For 15 crystals that contain nitrogen, the minimum direct gap is calculated successively with PBE+D4 in CP2K until one is found with a value of 2.65 eV, within 0.20 eV. Prior to these calculations, the structures were relaxed with PBEsol. The candidates and their known values of the mean atomic mass are presented in the following table.

\begin{tabular}{lr}
\hline
candidate & mean atomic mass (u) \\
\hline
AlGaIn3N5 (Cm) & 51 \\
La8Se3S3N4 (Pm) & 83 \\
GaAlN2 (R3m) & 31 \\
Si3N4 (Fd-3m) & 20 \\
AlN (rock salt) & 20 \\
Ga3AlN4 (P3m1) & 37 \\
Al3InN4 (P3m1) & 31 \\
Al3Ga5N8 (Cm) & 34 \\
Al3Ga2InN6 (P3m1) & 35 \\
SrSi6N8 (Imm2) & 25 \\
AlIn5N6 (Cm) & 57 \\
GaInN2 (Pmc2\_1) & 53 \\
GaN (wurtzite) & 42 \\
AlGaIn2N4 (P2\_1) & 48 \\
CsCNO (Pnma) & 44 \\
\hline
\end{tabular}

Among crystals that contain nitrogen, previous calculations indicate that a higher mean atomic mass generally accompanies a smaller minimum direct gap. The search is directed accordingly.

The initial candidate, AlGaIn3N5, gives a value of 0.46 eV.

Since the value falls short of the target, the search turns to a crystal with a lower mean atomic mass, namely GaAlN2 (31 u). The result is 2.74 eV.

With this value the search is complete, as this crystal meets the requirement.